**Matching a wanted bulk modulus within crystals that contain nitrogen**

Which of 17 crystals that contain nitrogen has a bulk modulus of 161.9 GPa, within 7.0 GPa? Candidates are calculated one at a time, using PET-OMAD-S in UPET 0.3.1.

The volume per atom of every candidate is known from earlier calculations. It is listed below.

| candidate | structure | volume per atom (Å³) |
|---|---|---|
| ZrHf4NbC2N4 | Amm2 | 11.57 |
| Al2InN3 | P3m1 | 12.08 |
| Ga2AsN | P-4m2 | 16.42 |
| AlBN2 | P-4m2 | 8.07 |
| In5AsP2N2 | Cm | 21.37 |
| Ge3Sn3N8 | P-6 | 14.09 |
| ZrHf2MoN4 | P-6m2 | 11.37 |
| Sc3Al2GaN6 | R3 | 12.42 |
| Zr3HfC3N | R3m | 12.37 |
| LiSiGeN3 | Cm | 10.40 |
| Hf3Ti3Mo2N4 | C2 | 13.28 |
| Y2InN3 | I4/mmm | 13.79 |
| ZrN | rock salt | 11.78 |
| CaMgC2N4 | C2/m | 12.48 |
| HfVN2 | P-6m2 | 9.83 |
| ZrHfTiN3 | P3m1 | 10.84 |
| B3P2N | Imm2 | 9.52 |

Earlier results cover crystals that contain nitrogen. In these, the bulk modulus is mostly lower where the volume per atom is larger. The search uses this as a guide.

Hf3Ti3Mo2N4 is calculated first. It gives 186.1 GPa.

The result is too high. Next is Y2InN3, with a larger volume per atom (13.79 Å³). It gives 158.3 GPa.

The result matches 161.9 GPa. This crystal is the answer.